**Selecting from crystals of space group Pm-3m by density**

For 12 crystals of space group Pm-3m, the question is which one has a density of 4.2 g/cm³, give or take 0.3 g/cm³. The density of each candidate is calculated in turn with r2SCAN in the unnamed plane-wave code. Known values of mean atomic mass for all candidates are listed here.

```json
[
  {"candidate": "HfTi3CN3", "mean atomic mass (u)": 47},
  {"candidate": "HfNb3CN3", "mean atomic mass (u)": 64},
  {"candidate": "Ca3ZnO", "mean atomic mass (u)": 40},
  {"candidate": "Al8Fe4Co3Ni", "mean atomic mass (u)": 42},
  {"candidate": "Sc4Se3S", "mean atomic mass (u)": 56},
  {"candidate": "Ti3AlC", "mean atomic mass (u)": 37},
  {"candidate": "Ga3InN", "mean atomic mass (u)": 68},
  {"candidate": "ErRh3C", "mean atomic mass (u)": 98},
  {"candidate": "Sr3ZnO", "mean atomic mass (u)": 69},
  {"candidate": "Al3InN4", "mean atomic mass (u)": 31},
  {"candidate": "Ca3GeO", "mean atomic mass (u)": 42},
  {"candidate": "Yb4SeS3", "mean atomic mass (u)": 108}
]
```

Guided by earlier results for crystals of space group Pm-3m, the search assumes that a higher mean atomic mass mostly means a higher density. A first calculation for Yb4SeS3 yields a density of 8.1 g/cm³. With the result too high, Sr3ZnO follows, having a lower mean atomic mass of 69 u. It gives 4.2 g/cm³. With this result, the search has found its crystal.